The question here is at which biaxial strain in the (0001) plane the volume per atom of TiSnPb2O6 (R3m) reaches 12.975 Å³, within 0.030 Å³. It is answered with PET-OMAD-S calculations in UPET. For this question the available runs cover -2, -1, 0, +1 and +2 % only.

The search begins at −1 %, where the result is 12.792 Å³.

The value so far is too low, and since stretching a crystal usually gives it more volume, the next setting to try is +1 %, which gives 13.126 Å³.

Taking a straight line through the previous two runs, the target falls at about +0.1 %, and the closest setting that can be used, 0 %, produces 12.954 Å³.

The target of 12.975 Å³ is met at 0 %, where the value is 12.954 Å³, after three runs in total.

Below, the same runs are set out one per row, following the order in which they were made.

```
strain (%)  volume per atom (Å³)
−1                        12.792
1                         13.126
0                         12.954
```